Search over biaxial strain in the (001) plane for the wanted band gap of Sc5AlInN7 (Cm)

The question for Sc5AlInN7 (Cm) is at which biaxial strain in the (001) plane its band gap reaches 1.19 eV, within 0.01 eV. We are answering it with r2SCAN calculations in GPAW 26.7.0. Only -2.4, -1.6, -0.8 and 0 % are open to us as settings for the runs.

First up is the run at -1.6 %, which gives 1.12 eV.

This falls short of the target, and a single run gives no direction, so we added a run at 0 %. The result is 1.19 eV.

This is close enough to the target of 1.19 eV, and we stop after two runs.